We searched 11 crystals that contain silicon for one with an estimated Vickers hardness of 4.22 GPa (within 0.30 GPa). Candidates were calculated one after another with MACE-MPA-0 in MACE 0.3.16.

The mean nearest-neighbour distance of each candidate was already known from earlier calculations and is listed below.

```
candidate	mean nearest-neighbour distance (Å)
SiGe2C3 (Cm)	1.7868
Si7Ge3 (R3m)	2.3831
Si3Ge9Sn4 (Cm)	2.4836
Si3GeSn2N8 (Cc)	1.7915
Si5GeSnC5 (P3m1)	1.9580
Si14GeC (Pm)	2.2659
SiGeSn2 (P-4m2)	2.6141
Si4GeC5 (I-4)	1.9090
Si6GeSnC6 (R3m)	1.9521
Si9Ge (R3m)	2.3692
Si5Sn (Imm2)	2.4143
```

Earlier results had shown that, for crystals that contain silicon, the mean nearest-neighbour distance and estimated Vickers hardness mostly move in opposite directions, a larger mean nearest-neighbour distance going with a lower estimated Vickers hardness. This informed the choice.

1. A first calculation for Si14GeC gave 6.80 GPa.
2. Since the result was too high, we chose Si5Sn, with a larger mean nearest-neighbour distance (2.4143 Å). Its result was 5.90 GPa.
3. Too high. The next candidate, Si3Ge9Sn4, had a larger mean nearest-neighbour distance of 2.4836 Å and came out at 4.09 GPa.

This was the crystal we were looking for, so the search ended after three runs.